Among 8 films with (10-10) faces, one with an electron affinity of 3.51 eV, within 0.03 eV, is sought. Each candidate gets its own PW91 calculation in GPAW. Before these runs, all structures were relaxed using PBE.

Band gap of each candidate, from earlier calculations:

| candidate | crystal structure | film | band gap (eV) |
|---|---|---|---|
| ZnTe(10-10) | wurtzite | 7.5 Å | 1.7 |
| CdZnS2(10-10) | P6_3mc | 10.4 Å | 1.2 |
| CdTe(10-10) | wurtzite | 4.0 Å | 1.9 |
| MgTe(10-10) | wurtzite | 12.0 Å | 2.4 |
| Al2GaB3P3N3(10-10) | P31m | 4.8 Å | 1.5 |
| AlN(10-10) | – | 14 Å, Al at the surface | 2.7 |
| Ga5InAs3P3(10-10) | P31m | 18.1 Å | 0.9 |
| Al4InN5(10-10) | – | 14 Å, In at the surface | 0.7 |

In films with (10-10) faces, band gap is a useful guide, since earlier results mostly pair a larger band gap with a smaller electron affinity.

CdZnS2(10-10) is calculated first and gives 4.57 eV. The value lies above the target. A larger band gap is called for, and MgTe(10-10), at 2.4 eV, gives 3.44 eV. Since the value is too low, CdTe(10-10) is tried next for its smaller band gap of 1.9 eV. It gives 3.49 eV. This is the crystal sought, and the search ends.